Target: a density of states near the Fermi level of 0.744 states/eV per atom for Ti5Te4 (I4/m), to within 0.005 states/eV per atom, by varying the pressure. Calculations were done with PBE in CP2K. Only 0, 2, 4 and 8 GPa can be used as settings for the runs.

At 0 GPa the result is 0.773 states/eV per atom. Starting from an extreme setting gave a value above the target. That leaves only the settings on one side, and 4 GPa comes next, at 0.715 states/eV per atom. Drawing a straight line through the last two results suggests about 2.0 GPa. The nearest setting we can use is 2 GPa, giving 0.741 states/eV per atom. This is close enough to 0.744 states/eV per atom, and the search ends after three runs.